Which of 9 crystals of space group P2/m comes to a formation energy of -1.883 eV/atom, within 0.070 eV/atom, is found by calculating the candidates one after another with PBEsol in VASP 6.6.1.

The table below gives the mean nearest-neighbour distance for each candidate, taken from earlier calculations.

```
candidate    mean nearest-neighbour distance (Å)
HfGe4SnO8                                   2.00
Co4PdPt2Ru                                  2.58
TaNbS5                                      2.29
Li2CoGeO4                                   1.97
TiRu2WO8                                    1.94
Hf4Ta3NbRe4                                 2.80
SiGe3O8                                     1.84
LuScBiP                                     2.77
CoAu3Sn4                                    2.65
```

Previous results for crystals of space group P2/m point to a pattern. Those with a larger mean nearest-neighbour distance tend to have a higher formation energy, and this pattern steers the search. Starting with TaNbS5, we find a formation energy of -0.634 eV/atom. This is too high, so the next candidate should have a smaller mean nearest-neighbour distance: SiGe3O8, with 1.84 Å. It gives -2.030 eV/atom. A linear estimate from the two latest results suggests a mean nearest-neighbour distance of roughly 1.89 Å. Among those not yet tried, TiRu2WO8 is nearest, with 1.94 Å. Its result is -1.845 eV/atom. That result lies within the tolerance, which makes this crystal the one being sought. The search ends after three runs.